A target formation energy among crystals of space group I4_1/amd

Let's find which of 13 crystals of space group I4_1/amd reaches a formation energy of -1.03 eV/atom, within 0.10 eV/atom. The formation energy of each candidate comes from r2SCAN in VASP, one at a time. Each candidate's mean nearest-neighbour distance is already known from earlier calculations, and the table shows them.

| candidate | mean nearest-neighbour distance (Å) |
|---|---|
| Al2Cu | 2.5749 |
| ScInN2 | 2.2490 |
| ZrSe2 | 2.6664 |
| SrSi2 | 2.6116 |
| ZrSiS4 | 2.2058 |
| BaWO4 | 1.9408 |
| SrCu2O2 | 1.9637 |
| BiO2 | 2.2191 |
| CdFe2O4 | 2.0492 |
| CaZnO2 | 2.0800 |
| LuTaO4 | 1.9119 |
| ZrHfO4 | 2.1867 |
| BaLi2O2 | 1.9783 |

So for crystals of space group I4_1/amd, the earlier results suggest a rule: when the mean nearest-neighbour distance is larger, the formation energy is mostly higher too. We use that to pick candidates.

First we calculate BaLi2O2. The result is -2.15 eV/atom.

The value is below the target, so we move to ScInN2, with its larger mean nearest-neighbour distance of 2.2490 Å. It gives -1.04 eV/atom.

That meets the target of -1.03 eV/atom within the tolerance, so this crystal is the answer. The search took two runs.